Setting the pressure to reach a target mean nearest-neighbour distance in Na2O (antifluorite)

Using PET-OMAD-S in UPET, we searched for the pressure at which Na2O (antifluorite) has a mean nearest-neighbour distance of 2.328 Å, within 0.005 Å. Only 0, 2.5, 5 and 7.5 GPa are available as settings for the runs.

The first run, at 0 GPa, gives 2.399 Å.

It is known that pressure usually brings the atoms closer together. The result so far was too high, so the next setting was 5 GPa. This gave 2.331 Å.

The search stops here, since the result matches 2.328 Å within the tolerance.